We want the volume per atom of AlN (zinc blende) to be 10.40 Å³, within 0.02 Å³. The question is which biaxial strain in the (001) plane gives this. Calculations with PBE in CP2K 2026.2 answer it. Only the following settings can be computed: -1.6, -0.8, 0, +0.8 and +1.6 %.

We start at 0 %. The result is 10.58 Å³.

We have a value that is too high. It is known that stretching a crystal usually gives it more volume. This points to -1.6 % as the next setting. That run gives 10.41 Å³.

The result lies within the tolerance. We are done after two runs.